### Finding the share of Ga replaced by In at which AlGa2As2P (Pm) reaches a target lattice parameter b

This search varies the share of Ga replaced by In for AlGa2As2P (Pm) until its lattice parameter b comes within 0.01 Å of 4.02 Å. Each run uses PET-MAD-S 1.6 in UPET 0.3.1. Runs are possible only at 0, 25, 50, 75 and 100 %.

The first try uses 100 % and yields 4.17 Å. The opening run takes an extreme setting. Its value comes out too high, so only the settings on one side stay in play. Next is 50 %, which gives 4.06 Å. A linear estimate places the target at about 32 %. Since 25 % is the nearest available setting, the next run uses it and gives 4.02 Å. With this result inside the tolerance, the search ends. It takes three runs in all.